# A crystal with the wanted elastic constant C11 among crystals of space group P-6m2

I looked for an elastic constant C11 of 158 GPa, within 4 GPa, among 10 crystals of space group P-6m2. Each candidate was calculated in turn, using EAM in LAMMPS.

These are the volumes per atom from earlier calculations, one per candidate.

| candidate | volume per atom (Å³) |
|---|---|
| NiCu6Pt | 11.7 |
| Ni2Pd | 12.5 |
| NiAg3 | 15.9 |
| CoCu2Ag | 13.3 |
| TiTaAg2 | 17.7 |
| Co3Ni2Cu3 | 12.6 |
| CoAg3 | 15.7 |
| Ni5Pd | 11.8 |
| Fe2CoNi | 11.3 |
| Fe2Pd | 12.9 |

I chose by volume per atom. In earlier results for crystals of space group P-6m2, crystals with a larger volume per atom mostly have a lower elastic constant C11.

I started with Fe2Pd, which gave 213 GPa.

That is too high, so I picked a crystal with a larger volume per atom: NiAg3, at 15.9 Å³. It gave 167 GPa.

Too high. Next was TiTaAg2, with a larger volume per atom of 17.7 Å³. The result was 146 GPa.

The search came up empty after three runs. For a target of 158 GPa, the results and the search rule say the volume per atom should lie between 15.9 Å³ and 17.7 Å³. No untried candidate does. NiAg3 was the closest, at 167 GPa.